Calculations with PBE, carried out in Quantum ESPRESSO for one candidate after another, are used to find which of 12 films that contain palladium has a net spin moment per atom of 1.752 μB within 0.050 μB.

Each candidate has a density of states near the Fermi level known from earlier calculations. These values appear in the following table.

| candidate | crystal structure | film | DOS within 0.2 eV of the Fermi level (states/eV per atom) |
|---|---|---|---|
| Ni3Pd2(110) | I4/mmm | 3.8 Å | 1.8 |
| NiPd(100) | C2/m | 17.4 Å | 1.6 |
| FeCoPd(100) | I4mm | 5.8 Å | 0.8 |
| Co6Pd(100) | C2/m | 12.6 Å | 1.1 |
| CoNiPd(11-20) | P3m1 | 6.6 Å | 1.2 |
| MnCoPd2(110) | Pmmm | 4.4 Å | 1.1 |
| Co4Pd(010) | Immm | 7.1 Å | 1.2 |
| Fe3Co2Pd(100) | Cmmm | 8.0 Å | 0.9 |
| CoPd(11-20) | R-3m | 9.4 Å | 1.3 |
| Co5Pd2(0001) | – | 14 Å, Pd at the surface | 1.1 |
| NiPdPt2(110) | Pmmm | 8.9 Å | 1.7 |
| FeCo2Ni2Pd(001) | – | 12 Å, Pd at the surface | 1.1 |

For films that contain palladium, earlier results link a higher density of states near the Fermi level to a smaller net spin moment per atom in most cases. The choice of the next candidate follows this rule.

Calculated first, Co4Pd(010) has a net spin moment per atom of 1.513 μB. The result lies below the target. The next candidate therefore has a lower density of states near the Fermi level, namely Co6Pd(100) at 1.1 states/eV per atom, and gives 1.569 μB. A linear estimate from the two latest results places the target near a density of states near the Fermi level of 0.8 states/eV per atom. Among the remaining candidates, FeCoPd(100) (0.8 states/eV per atom) is closest, and its result is 1.760 μB. Here the target of 1.752 μB is met, and the crystal in question has been found after three runs.